We look for the strain along [100] under uniaxial stress that gives In2AsP (P-4m2) a volume per atom of 28.17 Å³, to within 0.02 Å³. Each run is a PBE calculation in GPAW. For this search, the available settings are 0, +1, +2 and +3 %. Values in between cannot be calculated.

The search begins at 0 %, with a result of 27.82 Å³. Here the result is too low. It is known that stretching a crystal usually gives it more volume. Following this, we try +1 %. It yields 27.94 Å³. A straight line through the last two runs reaches the target near +2.9 %. The closest available setting is +3 %. It gives 28.18 Å³. Close enough. The target of 28.17 Å³ is reached, and the search ends after three runs.